## Reaching a chosen strain normal to the plane in MoSe2 (P6_3/mmc) by adjusting biaxial strain in the (0001) plane

At which biaxial strain in the (0001) plane does the strain normal to the plane of MoSe2 (P6_3/mmc) reach −0.5 %, within 0.1 %? To answer this, calculations with PBE+D3(BJ) in VASP are run at several settings. In answering it, we can draw only on calculations at -2.4, -1.2, +1.2 and +2.4 %, the settings at which runs are possible.

At +2.4 %, the initial run gives a value of −0.9 %.

The result up to this point is too low. It is known that a crystal that is stretched in a plane usually gets thinner across it, so the setting has to be shifted accordingly, and with +1.2 % the calculation gives −0.5 %.

With this result inside the tolerance, the search stops, having taken two runs in total.